Which of 10 crystals that contain bismuth reaches a band gap of 1.1 eV, within 0.1 eV? To answer this, the band gap is calculated with TM in VASP 6.6.1, one candidate after another. Earlier calculations have already provided the volume per atom for every candidate, and these values are collected below.

```
candidate	structure	volume per atom (Å³)
Ge2Bi2O7	Fd-3m	12.08
BiFeO3	R3c	12.24
InNiBi	half-Heusler	21.14
LuAl2BiO6	P4/mmm	10.22
Ga2BiSb	P-4m2	29.65
In3BiP2	I-4m2	29.06
Cd2BiSbO6	R3	13.70
CdBiO3	R3	14.49
PtBi	NiAs type	22.64
Al2GaCd3Bi3Te3	Cm	32.87
```

Among crystals that contain bismuth, a larger volume per atom has mostly gone together with a smaller band gap in earlier results, which provides a guide for the search.

The search opens with LuAl2BiO6, for which the band gap comes to 3.0 eV. The result lies above the target, so the next candidate should have a larger volume per atom. This is PtBi, whose volume per atom is 22.64 Å³, and it yields 0.0 eV. The result lies below the target, so the next candidate should have a smaller volume per atom. This is CdBiO3, whose volume per atom is 14.49 Å³, and it yields 0.9 eV. From a straight line through the last two results, the target should correspond to a volume per atom of roughly 12.68 Å³, and the nearest remaining candidate, BiFeO3 with 12.24 Å³, gives 1.1 eV. This crystal thus meets the target of 1.1 eV, which concludes the search.